Selection of a crystal from crystals that contain aluminium for a set band gap

Among 11 crystals that contain aluminium, a crystal with a band gap of 2.858 eV, to within 0.200 eV, was sought. Candidates were calculated one after another with mBJ, using VASP. The calculations used structures that had previously been relaxed with PBEsol.

For all candidates, the mean atomic mass was available beforehand. The values are listed below.

\begin{tabular}{lrr}
\hline
candidate & structure & mean atomic mass (u) \\
\hline
ScAlInN3 & Imm2 & 38 \\
Al2In2SbP3 & Cmm2 & 62 \\
GaAl3As4 & P-43m & 56 \\
Al2Ru & I4/mmm & 52 \\
Al4Sb2AsP & Pm & 57 \\
AlFe2BiO6 & R3 & 44 \\
Al2InN3 & I-4m2 & 35 \\
YAlN2 & P-4m2 & 36 \\
Al2GaSb3 & Imm2 & 81 \\
ScAl3O6 & Pm & 22 \\
Al2O3 & Pnma & 20 \\
\hline
\end{tabular}

Among crystals that contain aluminium, a higher mean atomic mass had been found mostly to go with a smaller band gap in earlier results. The search made use of this trend.

YAlN2 was calculated first, and its band gap was found to be 2.128 eV. As the value fell short of the target, the next candidate was ScAl3O6, whose mean atomic mass was lower at 22 u. The result was 5.406 eV. A linear estimate based on the last two results gave a mean atomic mass of about 33 u. The candidate Al2InN3, with 35 u, was closest and resulted in 2.708 eV. The value agreed with the target of 2.858 eV, so this crystal was taken as the one sought.